Tuning the volume per atom of AlInS3 (P6_3/mmc) by strain along [11-20] under uniaxial stress

At which strain along [11-20] under uniaxial stress does the volume per atom of AlInS3 (P6_3/mmc) reach 19.963 Å³, within 0.005 Å³? This was determined by LDA calculations in CP2K 2026.2. Runs can be carried out at -1, -0.5, 0, +0.5 and +1 % and at no other settings.

At 0 %, the initial calculation yields 19.977 Å³. So far the value is too high. It is known that stretching a crystal usually gives it more volume. The search therefore continues with −0.5 %, and the result is 19.951 Å³. The target of 19.963 Å³ lies between the results for −0.5 % and 0 %, which are neighbouring settings, but neither result falls within the tolerance. The closer of the two is −0.5 %, with 19.951 Å³. Linear interpolation between the two results places the target at about −0.27 %.